We look for the biaxial strain in the (001) plane that brings the product of resistivity and mean free path of LaH2 (fluorite) to 16.96 ×10⁻¹⁶ Ω m². A deviation of 0.02 ×10⁻¹⁶ Ω m² is allowed. The method is PBEsol, in the unnamed code. The choice of setting is limited to 0, +1, +2 and +3 %.

We begin at 0 % and get 16.75 ×10⁻¹⁶ Ω m².

The first run sat at an end of the range. Its value was too low. So only the settings on one side are left. We try +1 % next and get 16.84 ×10⁻¹⁶ Ω m².

A straight line through the last two runs reaches the target at about +2.3 %. The nearest available setting is +2 %. It gives 16.95 ×10⁻¹⁶ Ω m².

This is within the tolerance. The search ends.